**Finding the biaxial strain in the (10-10) plane that gives KNbO3 (R3m) a chosen density**

For KNbO3 (R3m), I searched for the biaxial strain in the (10-10) plane that gives a density of 4.56 g/cm³ within 0.01 g/cm³, using calculations with PBEsol in CP2K. My calculations are limited to the settings -2, -1, 0, +1 and +2 %.

My first run, at −2 %, gave 4.67 g/cm³. Because stretching a crystal usually lowers its density, and my value was too high, I tried 0 % next and obtained 4.58 g/cm³. The value was getting closer but had not reached the target yet. I therefore tried +1 %, a bit further on, which gave 4.52 g/cm³. So the search ended here. The settings 0 % and +1 % are next to each other, and their results bracket 4.56 g/cm³ without either being close enough. I report 0 % as the closest, with 4.58 g/cm³. Drawing a straight line between the two results, I estimate that the target would be reached at about +0.3 %.